## Finding a crystal with a chosen Debye temperature among crystals of space group P6_3/mmc

Which of these 10 crystals of space group P6_3/mmc has a Debye temperature of 268.54 K, to within 20.00 K? To find out, we calculate the Debye temperature for one candidate at a time, using MACE-MPA-0 in MACE.

The following table gives the mean atomic mass of each candidate. These values are known before the search begins.

| candidate | mean atomic mass (u) |
|---|---|
| Nb2SiAs | 72.2 |
| La2MgPb | 127.3 |
| Hf2RuC | 117.5 |
| Ti2InGe | 70.8 |
| NaTaO2 | 59.0 |
| HfTa3C2 | 124.2 |
| Ta3CrC2 | 103.1 |
| EuPdSb | 126.7 |
| Nb4Al3C6 | 40.4 |
| V4ZnC3 | 38.1 |

Among crystals of space group P6_3/mmc, a higher mean atomic mass mostly goes together with a lower Debye temperature, as earlier results show. This gives us a useful hint for choosing the next candidate.

First we take La2MgPb, for which the Debye temperature is 142.82 K. Too low. So the next pick has a lower mean atomic mass. Ta3CrC2, with 103.1 u, gives 385.70 K. A straight line through the last two results puts the target at a mean atomic mass of about 114.8 u. Of the candidates left, Hf2RuC comes nearest, with 117.5 u, and it gives 321.86 K. To bring the value down, a crystal with a higher mean atomic mass is needed. EuPdSb, with a mean atomic mass of 126.7 u, gives 182.41 K. The last two results define a straight line, and that line meets the target at a mean atomic mass of about 121.0 u. Of the remaining candidates, HfTa3C2, with 124.2 u, is the best match. It gives 278.63 K. This matches the target of 268.54 K, so this crystal is the one we were looking for. The search took five runs.